# Finding the pressure at which BaTiCuO4 (I4mm) reaches a target mean nearest-neighbour distance

Which pressure gives BaTiCuO4 (I4mm) a mean nearest-neighbour distance of 2.029 Å, within 0.001 Å? Runs with PBEsol in VASP 6.6.1 are carried out until this is settled. Runs are available at 0, 2, 4, 6 and 8 GPa and at no other settings.

A first calculation is made at 0 GPa. The result is 2.036 Å. Because the current value is too high and pressure usually brings the atoms closer together, the setting is moved accordingly. The run at 4 GPa gives 2.023 Å. A straight line through the last two runs reaches the target at about 2.2 GPa. The nearest available setting is 2 GPa, which gives 2.029 Å. Since this is within the tolerance, the search is complete.